The aim is to find the pressure at which the c-axis product of resistivity and mean free path of Y2C (R-3m) reaches 28.624 ×10⁻¹⁶ Ω m², to within 0.500 ×10⁻¹⁶ Ω m². This is answered with PBEsol calculations in the unnamed code. Only the settings 0, 1.5, 4.5 and 6 GPa are available for these runs.

Run one is made at 0 GPa and gives 34.519 ×10⁻¹⁶ Ω m². The first run was made at one end of the range of settings, and its value came out too high. Only settings on one side of it therefore remain, so 4.5 GPa was run next, giving 24.961 ×10⁻¹⁶ Ω m². A straight line through the last two runs reaches the target at about 2.8 GPa. The nearest available setting is 1.5 GPa, which gives 28.853 ×10⁻¹⁶ Ω m². This is within tolerance of the target, so the search ends here.

The runs described above are listed in the table below in the order in which they were carried out.

```
pressure (GPa)  c-axis product of resistivity and mean free path (×10⁻¹⁶ Ω m²)
0                                                                       34.519
4.5                                                                     24.961
1.5                                                                     28.853
```